Finding the biaxial strain in the (100) plane that gives MgZnO2 (P-4m2) its desired mean nearest-neighbour distance

At which biaxial strain in the (100) plane does the mean nearest-neighbour distance of MgZnO2 (P-4m2) reach 1.977 Å, within 0.001 Å? Calculations with rigid-ion Morse in LAMMPS are used to answer this question. Calculations are available only at the following settings: -2, -1, 0, +1 and +2 %.

A first calculation at 0 % yields 1.971 Å. It is well established that stretching a crystal usually moves its atoms apart. As the current result was too low, the setting +1 % was the sensible next choice, and it returned 1.977 Å. The value is acceptably close to 1.977 Å, and no further runs are required.